At which strain along [100] under uniaxial stress does Ba2ScTaO6 (Pmm2) reach a minimum direct gap of 1.80 eV, within 0.03 eV? We determine this by r2SCAN calculations with VASP. The runs can only be carried out at the following settings: -3, -1.5, 0, +1.5 and +3 %.

We start at 0 % and obtain 1.88 eV. That is too high. With one run we cannot tell which way to go, so a second run is made at −1.5 %. It gives 2.00 eV. Drawing a straight line through the last two results, we expect the target near +1.0 %. The closest setting we can use is +1.5 %. It gives 1.79 eV. That is close enough to the target, and no further run is needed.